**Finding the pressure that gives NaCoO2 (R-3m) a target isotopically pure lattice thermal conductivity at 300 K**

Which pressure brings the isotopically pure lattice thermal conductivity at 300 K of NaCoO2 (R-3m) to 51 W/(m K), within 1 W/(m K)? Calculations with PBEsol in VASP 6.6.1 can answer this. It should be said that the calculations are restricted to 0, 2.5, 5, 7.5 and 10 GPa.

At 0 GPa, the calculation gives 35 W/(m K).
An extreme setting was used first, and the value it produced is too low. The remaining options are all on one side, so the next run is at 2.5 GPa, with the result 39 W/(m K).
Drawing a straight line through the two most recent points puts the target near 10.0 GPa, so the next run is at 10 GPa, the closest setting available, and it yields 51 W/(m K).
This agrees with 51 W/(m K) within the tolerance, so no further runs are needed.